Among 17 crystals of three elements, one with a mean nearest-neighbour distance of 1.65 Å (tolerance 0.04 Å) is sought. Each candidate is calculated separately, SevenNet-l3i5 in SevenNet 0.13.0.

Known mean atomic mass of each candidate:

\begin{tabular}{lrr}
\hline
candidate & structure & mean atomic mass (u) \\
\hline
Zr2HfN3 & I4/mmm & 67 \\
AlCoCu & Pm & 50 \\
CaCuP & P6\_3/mmc & 45 \\
HfMoN2 & P-6 & 76 \\
MgNi3C & Pm-3m & 42 \\
Hf2CO & R-3m & 96 \\
LuAlO3 & P6\_3/mmc & 50 \\
ScVCu2 & P4/mmm & 56 \\
InCu2Au & F-43m & 110 \\
LiMg2Pt & Heusler & 63 \\
AlGa7N8 & F-43m & 39 \\
Si3SnO8 & P3m1 & 28 \\
ZrTa2C3 & Immm & 82 \\
Zn2In2O5 & P6\_3/mmc & 49 \\
Fe2Co3Pt3 & P-4m2 & 109 \\
SiGeO4 & C222\_1 & 27 \\
Hf2TiO6 & Immm & 56 \\
\hline
\end{tabular}

Earlier results for crystals of three elements show that those with a higher mean atomic mass mostly have a larger mean nearest-neighbour distance. This guides the choice of the next candidate.

The first candidate is HfMoN2. Its mean nearest-neighbour distance comes out as 2.08 Å.

Above target. Next is CaCuP, with a lower mean atomic mass of 45 u: 2.57 Å.

CaCuP went the wrong way despite its mean atomic mass, so the mean atomic mass alone does not decide. Continuing. To bring the value down, SiGeO4 is chosen for its lower mean atomic mass (27 u). Result: 1.65 Å.

The result is close enough to 1.65 Å, and the search ends with this crystal.